Our task is to locate the biaxial strain in the (10-10) plane that brings the mean nearest-neighbour distance of AlCuO2 (P6_3/mmc) to 1.8680 Å, within 0.0020 Å, by means of rigid-ion Morse calculations in LAMMPS. Calculations are available only at the following settings: -0.8, 0, +0.8 and +1.6 %.

Starting at 0 %, we obtain 1.8586 Å. As the value found so far is too low and stretching a crystal usually moves its atoms apart, the search continues with +1.6 %. The result at this setting is 1.8785 Å. Drawing a straight line through the two most recent points, we expect the target at roughly +0.76 %. The closest setting we can use is +0.8 %. It gives 1.8684 Å. With 1.8684 Å at +0.8 %, the target is met. The search required three runs.